## Search for the thickness of a film with (0001) faces that gives Ru (hcp) the wanted surface energy

For Ru (hcp), the thickness of a film with (0001) faces was sought at which the calculated surface energy equals 3.06 J/m² within 0.01 J/m². All runs used PBEsol in VASP. Only the settings 4.3, 6.4, 8.5 and 10.6 Å were accessible in the calculations.

At 4.3 Å, the initial value is 2.94 J/m². Here the opening run sat at a limit of the range and came out too low. The search therefore turns to the remaining side, where 8.5 Å gives 3.06 J/m². This lies within the tolerance, so the search ends here.